Calculations with LAK in VASP search 11 crystals that contain barium for a volume per atom of 14.612 Å³, within 0.800 Å³, one candidate at a time. The following table gives the known mean atomic mass of all candidates.

<table>
<tr><th>candidate</th><th>structure</th><th>mean atomic mass (u)</th></tr>
<tr><td>Ba3SeO2</td><td>P-3m1</td><td>87.2</td></tr>
<tr><td>Ba3Ca3GaBiO2</td><td>P-4m2</td><td>84.3</td></tr>
<tr><td>Ba2LaNbO6</td><td>Fm-3m</td><td>60.2</td></tr>
<tr><td>BaSrScSbO6</td><td>R3</td><td>48.8</td></tr>
<tr><td>Ba3Sc2O5F2</td><td>I4/mmm</td><td>51.7</td></tr>
<tr><td>Ba4Se3S</td><td>Pm-3m</td><td>102.3</td></tr>
<tr><td>Ba2TaAlO6</td><td>P4/mmm</td><td>57.9</td></tr>
<tr><td>BaS</td><td>rock salt</td><td>84.7</td></tr>
<tr><td>BaZnSbF</td><td>P4/nmm</td><td>85.9</td></tr>
<tr><td>Ba2NCl</td><td>R-3m</td><td>81.0</td></tr>
<tr><td>Ba3InO</td><td>Pm-3m</td><td>108.6</td></tr>
</table>

The search draws on a trend among crystals that contain barium: in earlier results, those with a higher mean atomic mass mostly show a larger volume per atom.

First in line is Ba3InO, with a calculated volume per atom of 35.002 Å³. The value lies above the target, and Ba2TaAlO6, with a lower mean atomic mass of 57.9 u, comes next. The calculation yields 13.180 Å³. The linear estimate from the two latest results points to a mean atomic mass near 61.2 u. The closest remaining candidate is Ba2LaNbO6, at 60.2 u, which yields 17.028 Å³. The search finds no crystal that meets the target. Its rule and the data collected so far limit the mean atomic mass of the wanted crystal to the range from 57.9 u to 60.2 u, but the list of untried candidates contains none in that range. Ba2TaAlO6 gives the nearest value, 13.180 Å³.